Search over pressure for a set band gap of ZrTiGe2O6 (P4/mmm)

The task is to find the pressure for which the band gap of ZrTiGe2O6 (P4/mmm) equals 1.193 eV, allowing 0.010 eV. Runs are done with PBE in Quantum ESPRESSO. The available settings are 0, 2, 4, 6 and 8 GPa. No runs are possible between or beyond them.

Began at 8 GPa and got 1.242 eV. An end setting was used first and its value is too high. Only one side is left to search, and 6 GPa comes next, with 1.197 eV. Inside the tolerance, so search finished. Total: two runs.